**Selection by density of states near the Fermi level within a set of single layers**

Among 9 single layers, which one has a density of states near the Fermi level of 0.78 states/eV per atom? The tolerance is 0.02 states/eV per atom. Candidates are calculated one after another with PW91 in Quantum ESPRESSO 7.5.

The mean nearest-neighbour distance of each candidate is known from earlier calculations. The values are listed below.

| candidate | mean nearest-neighbour distance (Å) |
|---|---|
| NbIN | 2.38 |
| VIN | 2.26 |
| ReMoSe4 | 2.52 |
| ReMoS4 | 2.40 |
| TaIN | 2.37 |
| SnTe2 | 2.98 |
| ReMoTe4 | 2.72 |
| Ga2PbTe4 | 2.91 |
| ReSeS | 2.45 |

For single layers, earlier results link the mean nearest-neighbour distance and the density of states near the Fermi level. Where the mean nearest-neighbour distance is larger, the density of states near the Fermi level is mostly lower. This guides the selection. Candidate one is Ga2PbTe4. Its calculated density of states near the Fermi level is 0.26 states/eV per atom. The target is higher than this result. A candidate with a smaller mean nearest-neighbour distance is therefore chosen. NbIN, at 2.38 Å, gives 0.85 states/eV per atom. From a linear estimate through the last two points, the target lies at a mean nearest-neighbour distance of about 2.44 Å. ReSeS, at 2.45 Å, comes closest and returns 0.79 states/eV per atom. The search stops at ReSeS. Its value of 0.79 states/eV per atom lies close enough to 0.78 states/eV per atom.